### Locating a target lattice parameter a for SrS (rock salt) by varying the share of Sr replaced by Ca

At what share of Sr replaced by Ca does the lattice parameter a of SrS (rock salt) come to 5.85 Å, within a tolerance of 0.01 Å? This is settled by calculations at the PBEsol level in Quantum ESPRESSO. Calculations are, however, available only at 0, 25, 50, 75 and 100 %, so the answer must be drawn from these settings alone.

We begin at 0 %, which gives 5.97 Å. At the extreme setting tried first, the value came out too high. This leaves only the settings on one side of it, and of these 50 % is the next to be tried, yielding 5.82 Å. Since 0 % and 50 % bracket the target, 25 %, lying between them, is tried next and yields 5.89 Å. The search ends without success. Settings 25 % and 50 % are adjacent and bracket the target of 5.85 Å, yet both results fall outside the tolerance. Of these, 50 % comes closest, giving 5.82 Å, and a straight line between the two results would meet the target at roughly 39 %.

A complete record of the runs, in the order made, is given in the table below.

| share replaced (%) | a (Å) |
|---|---|
| 0 | 5.97 |
| 50 | 5.82 |
| 25 | 5.89 |